### A screen of crystals with the Heusler structure that contain copper for a chosen lattice parameter a

Using SIESTA 5.4.2 with LDA, we calculate the lattice parameter a of 9 crystals with the Heusler structure that contain copper one at a time, until one reaches 6.458 Å within 0.020 Å. For guidance, the known mean atomic mass of every candidate is listed here.

\begin{tabular}{lr}
\hline
candidate & mean atomic mass (u) \\
\hline
Al2CoCu & 44.11 \\
YInCu2 & 82.70 \\
TiAlCu2 & 50.49 \\
Al2CuRh & 55.10 \\
LiAl2Cu & 31.11 \\
CoCu2Sn & 76.18 \\
LiAlCu2 & 40.25 \\
ZrZnCu2 & 70.92 \\
Cu2AgSn & 88.42 \\
\hline
\end{tabular}

The choice is guided by earlier results for crystals with the Heusler structure that contain copper: where the mean atomic mass is higher, the lattice parameter a is mostly larger as well.

1. First up is Al2CuRh: 5.898 Å.
2. Too low. Moving to a higher mean atomic mass, we try YInCu2 (82.70 u) and get 6.455 Å.

With this result, the crystal that was looked for is found after two runs.